The ionisation energy of 12 films with (001) faces is computed candidate by candidate at the LAK level in VASP 6.6.1 until a value of 6.34 eV within 0.10 eV is obtained. The geometries used here were obtained from an earlier relaxation with PBEsol. Below, the candidates are given with the band gap known from earlier calculations.

| candidate | crystal structure | film | band gap (eV) |
|---|---|---|---|
| ScAlN2(001) | I4_1/amd | 6.3 Å | 1.86 |
| SiO2(001) | rutile | 9.4 Å | 3.33 |
| AlGaCu2O4(001) | Pnnm | 7.3 Å | 1.25 |
| LiI(001) | rock salt | 14.8 Å | 5.20 |
| BaSeS3(001) | P2_1/m | 13.6 Å | 1.61 |
| Sc2AlN3(001) | Immm | 18.3 Å | 1.12 |
| AgO(001) | I4_1/a | 11.5 Å | 0.43 |
| LiCl(001) | rock salt | 12.8 Å | 6.79 |
| YInN2(001) | I4_1/amd | 7.0 Å | 0.23 |
| BaO(001) | rock salt | 16.8 Å | 2.38 |
| PbTe(001) | rock salt | 9.7 Å | 1.00 |
| SrS(001) | – | 15 Å, Sr at the surface | 3.06 |

The choice of candidates is guided by earlier results for films with (001) faces, in which those with a larger band gap mostly show a higher ionisation energy.

1. A value of 3.62 eV is obtained for Sc2AlN3(001), the first candidate.
2. A larger band gap is sought next because the value is too low, and LiI(001), with a band gap of 5.20 eV, gives 6.29 eV.

This result is within the tolerance, so this crystal was identified as the one sought.